At which biaxial strain in the (10-10) plane does the maximum zone-centre phonon frequency without LO shift of Zr (hcp) reach 129.69 cm⁻¹, to within 1.00 cm⁻¹? Calculations with PBE in CP2K are used to find out. The choice of settings is limited to 0, +1, +2 and +3 %, and no further values can be calculated.

A first calculation at +3 % yields 120.70 cm⁻¹. With the first run already at an end of the range and its value too low, there was just one direction left to go. Moving that way to +2 % gave 130.29 cm⁻¹. The value lies inside the tolerance, so the search finishes with two runs. Between the runs, the value should equal 129.69 cm⁻¹ exactly at about +2.06 %, by interpolation.